Searching films that contain tellurium for a chosen electron affinity

The task: find, among 10 films that contain tellurium, a crystal whose electron affinity is 4.11 eV, within 0.03 eV. Each candidate gets its own PBEsol calculation in Quantum ESPRESSO 7.5. Previous calculations supply the band gap for all candidates, which the table shows.

```
candidate         crystal structure   film  band gap (eV)
PtTe2(10-10)              CdI2 type  3.5 Å           0.39
ZnTe(10-10)                  P6_422  9.9 Å           0.89
AlCuTe2(11-20)                 P3m1  6.4 Å           0.22
Pb5TeSe2S2(100)                I4mm  8.6 Å           0.76
TlMo3Te3(0001)               P6_3/m  9.1 Å           0.18
Zn4Te2SeS(11-20)               P3m1  8.2 Å           1.98
MgZnHgTe3(100)                 Imm2  4.5 Å           1.71
Cd3TeSe2(10-10)              P6_3mc  3.8 Å           1.50
CdHg4Te5(11-20)                 R3m  9.2 Å           0.72
Ge3SnTe4(010)                    Cm  4.2 Å           0.37
```

For films that contain tellurium, earlier results link a larger band gap to a smaller electron affinity in most cases. We let this steer the search.

The first candidate is Zn4Te2SeS(11-20). It gives 3.49 eV. That is too low, so we turn to a crystal with a smaller band gap: Pb5TeSe2S2(100), with 0.76 eV. It gives 3.76 eV. Too low. A smaller band gap should help, so we try AlCuTe2(11-20) (0.22 eV) and get 4.91 eV. The last two results, on a straight line, place the target at a band gap near 0.60 eV. CdHg4Te5(11-20) lies closest with 0.72 eV and gives 4.24 eV. After four runs, we stop the search. The rule and the results point to a band gap between 0.72 eV and 0.76 eV, and no candidate we have not yet tried lies in that window. CdHg4Te5(11-20) comes closest, with 4.24 eV.